Here is the search for an effective hole mass of 1.726 mₑ, within 0.030 mₑ, among 8 crystals that contain germanium. The effective hole mass was calculated for one candidate at a time, with GLLB-SC in GPAW. The structures had already been relaxed with LDA before any of these calculations. From earlier calculations, the band gap of each candidate is as follows:

| candidate | band gap (eV) |
|---|---|
| SrLi2GeS4 (I-42m) | 3.664 |
| HfPtGe (half-Heusler) | 1.481 |
| Ge3TeSeS (P3m1) | 0.497 |
| Ge5Te4S (Cm) | 0.647 |
| Zn4SiGe3N8 (P1) | 3.822 |
| Si2Ge3Sn (Imm2) | 0.505 |
| Ge2SiN4 (P2_1/m) | 4.926 |
| ZrPtGe (half-Heusler) | 1.612 |

I chose candidates with one trend in mind: in earlier results for crystals that contain germanium, those with a larger band gap tend to have a larger effective hole mass. The search began with ZrPtGe, giving 0.374 mₑ. Too low, so I moved to a crystal with a larger band gap, namely Zn4SiGe3N8 (3.822 eV), which gave 0.591 mₑ. Since the result is below the target, I picked Ge2SiN4, whose band gap is larger, at 4.926 eV. It came out at 1.736 mₑ. So this is the crystal in question, and the search ended after three runs.